I searched 14 crystals of space group R3m that contain antimony for a minimum direct gap of 0.224 eV, allowing 0.040 eV either way, calculating one candidate at a time with LDA in VASP. For reference, this table shows the volume per atom of each candidate from earlier calculations.

| candidate | volume per atom (Å³) |
|---|---|
| Al5SbAs2P2 | 22.67 |
| Al2BiSb | 29.99 |
| AlGaSbAs | 25.15 |
| InSbSe3 | 24.79 |
| AlIn3Sb3P | 29.92 |
| TaSbC2 | 18.15 |
| NbSbC2 | 18.08 |
| ScSbTeSe2 | 25.47 |
| VSbC2 | 16.03 |
| Al2SbAs | 25.55 |
| Sb3AsSe3 | 27.79 |
| Al5Sb2As2P | 24.40 |
| AlGa3Sb4 | 28.05 |
| InAlSb2 | 31.15 |

Among crystals of space group R3m that contain antimony, the earlier calculations mostly pair a larger volume per atom with a smaller minimum direct gap. I applied this rule only to crystals of space group R3m that contain antimony when choosing the next candidate.

For the first candidate, ScSbTeSe2, I obtained 0.595 eV.

That is too high, so I moved to a crystal with a larger volume per atom: AlIn3Sb3P, at 29.92 Å³. It gave 0.263 eV.

Since this result is within the tolerance, I stopped here. This is the crystal the search was for.